## Adjusting share of Pt replaced by Ni to reach a chosen lattice parameter a in Pt (fcc)

Task: set the share of Pt replaced by Ni so that the lattice parameter a of Pt (fcc) is 3.9063 Å, within 0.0020 Å. Method: MEAM. Program: LAMMPS 22 Jul 2025. Calculations can be done at 0, 3.7, 6.25 and 12.5 % and at no other setting.

The first run, at 0 %, gives 3.9174 Å. Run 1 was at an end of the available range. The value was too high. The search continues on the one remaining side. Setting 3.7 % gives 3.9061 Å. This is close enough. The search stops.